Biaxial strain in the (0001) plane needed to reach a target density in AlGaSbAs (P3m1)

For AlGaSbAs (P3m1), the question is which biaxial strain in the (0001) plane gives a density of 4.825 g/cm³, within 0.020 g/cm³. Calculations with LDA, run in Quantum ESPRESSO, are used to answer it. Calculations are available only at the following settings: -2, -1, 0, +1 and +2 %.

The first run, at +2 %, gives 4.741 g/cm³.

Because stretching a crystal usually lowers its density, a result that is too low tells us which side to search on. The next run uses 0 % and gives 4.891 g/cm³.

Drawing a straight line through the last two points gives about +0.9 % for the target. The nearest setting we can use is +1 %. It gives 4.815 g/cm³.

Since this lies within the tolerance, the search is finished.

Each run mentioned above appears in the table below, listed in the order of execution.

```json
[
  {"strain (%)": 2, "density (g/cm³)": 4.741},
  {"strain (%)": 0, "density (g/cm³)": 4.891},
  {"strain (%)": 1, "density (g/cm³)": 4.815}
]
```